Out of 14 crystals of three elements, we want the one with a minimum direct gap of 1.81 eV, give or take 0.06 eV. Each candidate gets its own PBEsol run in GPAW 26.7.0. One thing to know: the crystal structures came from an earlier relaxation with rev-vdW-DF2.

What we know going in is the mean atomic mass of every candidate:

```
candidate  structure  mean atomic mass (u)
WTeS              Pm                114.50
Lu2Ge2O5       P-3m1                 63.91
SnPbO2          P4mm                 89.48
B6PN5            R32                 13.82
ZnPbSe2        P-6m2                107.63
Pb3SO6        P2_1/m                 74.97
BaSnO2          Pma2                 72.01
GeBi4Te7       P-3m1                150.15
ZnSnS2         P-6m2                 62.05
Lu2Ge2Te5      P-3m1                125.91
Pb4SeS3       P4/mmm                125.49
GeSnSe2       Pmc2_1                 87.32
HfPtS4          P2/m                 83.64
In2PCl         P-6m2                 74.02
```

In crystals of three elements, earlier results link the two the other way round. A higher mean atomic mass mostly means a smaller minimum direct gap. We let that steer the choice.

Let's begin with ZnSnS2. We get 1.37 eV.

The value is too low, so we move to a lower mean atomic mass. We take B6PN5 (13.82 u) and get 1.84 eV.

That is within the tolerance of the target. So we have found it, after two runs.